Screening films that contain tin for a target ionisation energy

Which of 17 films that contain tin has an ionisation energy of 6.4 eV, within 0.1 eV? The candidates were calculated one at a time with LDA in GPAW to answer this. Before these calculations, all structures were relaxed with r2SCAN. For each candidate, the band gap is already known from previous calculations and is shown below.

| candidate | crystal structure | film | band gap (eV) |
|---|---|---|---|
| SrAlSnH(11-20) | P3m1 | 8.9 Å | 0.4 |
| SnSiO4(010) | Cmmm | 12.9 Å | 1.5 |
| Cs2SnBr6(111) | Fm-3m | 18.7 Å | 1.4 |
| GeSnO4(100) | P-42_1m | 4.6 Å | 2.4 |
| SnSeS(110) | Imma | 8.0 Å | 0.6 |
| SnPbTe2(110) | P4/mmm | 6.4 Å | 0.8 |
| Si3Sn(11-20) | P3m1 | 10.0 Å, H-capped | 1.0 |
| ZnSn2O3(100) | C2/m | 13.3 Å | 1.6 |
| SnPbTeS(100) | Pmmn | 8.7 Å | 0.5 |
| HfSnO4(001) | P2_1/c | 5.3 Å | 2.3 |
| SnO2(001) | Fd-3m | 6.7 Å | 1.2 |
| SnC(110) | zinc blende | 10.8 Å, H-capped | 1.6 |
| GeSn(10-10) | wurtzite | 11.2 Å, H-capped | 0.3 |
| Si2Sn(100) | I-4m2 | 6.1 Å, H-capped | 0.9 |
| KSnAs(10-10) | P6_3mc | 3.6 Å | 0.7 |
| GeSnSeS(11-20) | R3m | 4.0 Å | 1.1 |
| Si4SnC(100) | Imm2 | 3.6 Å | 1.0 |

Since earlier results for films that contain tin mostly pair a larger band gap with a higher ionisation energy, candidates were chosen with this in mind.

Starting with SnSiO4(010), the calculation yields 7.5 eV.

Being too high, the result leads to Si3Sn(11-20), a candidate with a smaller band gap of 1.0 eV. Its calculation gives 4.7 eV.

A straight line through the last two results puts the target at a band gap of about 1.3 eV. Of the candidates left, Cs2SnBr6(111) comes nearest, at 1.4 eV, and it gives 6.4 eV.

This is the crystal the search was looking for, so no further candidates were examined.